# Screening crystals that contain silicon for a target maximum zone-centre phonon frequency without LO shift

The target is a maximum zone-centre phonon frequency without LO shift of 794.1 cm⁻¹, within 9.0 cm⁻¹. There are 9 crystals that contain silicon to choose from. Each is calculated in turn with PET-MAD-S 1.6+D3(BJ) in UPET. The table below shows the bulk modulus for each candidate. The values come from earlier calculations.

<table>
<tr><th>candidate</th><th>bulk modulus (GPa)</th></tr>
<tr><td>TiSiC2 (R3m)</td><td>188</td></tr>
<tr><td>TiSi4GeN8 (F-43m)</td><td>268</td></tr>
<tr><td>Si2Ge2SnC (P3m1)</td><td>89</td></tr>
<tr><td>Mg2SiSnN4 (I-4)</td><td>154</td></tr>
<tr><td>TiSi4C5 (R3m)</td><td>201</td></tr>
<tr><td>Hf3Si3N8 (R3)</td><td>159</td></tr>
<tr><td>TiSiC2 (P6_3mc)</td><td>187</td></tr>
<tr><td>Si4GeSnN8 (Pm)</td><td>186</td></tr>
<tr><td>CdCu2SiSe4 (I-42m)</td><td>67</td></tr>
</table>

We choose candidates using a trend in earlier results for crystals that contain silicon. In these, the maximum zone-centre phonon frequency without LO shift is mostly higher when the bulk modulus is higher.

Si2Ge2SnC is the first candidate. It gives 749.2 cm⁻¹. The value falls short of the target. Hf3Si3N8, whose bulk modulus is higher at 159 GPa, is calculated next. It gives 916.2 cm⁻¹. Too high. A crystal with a lower bulk modulus is next. Mg2SiSnN4 has 154 GPa and gives 794.3 cm⁻¹. This matches the target of 794.1 cm⁻¹. The search stops with this crystal.